Choice of share of Si replaced by Ge for a target density in SiC (P6_3mc)

I ask at which share of Si replaced by Ge the density of SiC (P6_3mc) reaches 5.959 g/cm³, within 0.100 g/cm³, and answer it with PET-MAD-S 1.6+D3(BJ) calculations in UPET. Only the settings 0, 25, 50, 75 and 100 % are open to calculation.

The first run, at 0 %, gives 3.249 g/cm³. The first run used a setting at one end of the available range, and its result was too low. Only the settings on one side of it are left, so I run 25 % next. It gives 4.001 g/cm³.

From the last two runs, a straight line points to about 90 %. At 100 %, the nearest available setting, the result is 5.953 g/cm³. This meets the target of 5.959 g/cm³ within the tolerance, so no further run is needed.